## Adjustment of biaxial strain in the (110) plane to meet a mean nearest-neighbour distance specification for BAs (zinc blende)

This memo reports a search for the biaxial strain in the (110) plane at which BAs (zinc blende) has a mean nearest-neighbour distance of 2.081 Å, to within 0.001 Å. All runs use r2SCAN in VASP. Runs are available only at -1, 0, +1 and +2 %.

Starting at +1 % yields 2.079 Å. Current result: too low. It is known that stretching a crystal usually moves its atoms apart. That points to +2 %, which gives 2.085 Å. No available setting meets the target. Neighbours +1 % and +2 % bracket 2.081 Å, yet both miss the tolerance. Closest: +1 %, at 2.079 Å. Linear interpolation puts the target at about +1.3 %.